The strain normal to the plane of Sr2TiNbO6 (P4/mmm) is to be brought to -0.503 %, with a tolerance of 0.050 %, by varying the biaxial strain in the (001) plane. All values are obtained from PBEsol calculations in VASP. Only a limited set of settings is available for the calculations, namely -1, -0.5, +0.5 and +1 %.

A first run is made at -0.5 %, and a value of 0.268 % is obtained. The next setting is fixed by the observation that a crystal that is stretched in a plane usually gets thinner across it. As the present value is too high, the run is made at +1 %. It gives -0.510 %. This value is accepted, as it lies within the tolerance of the target.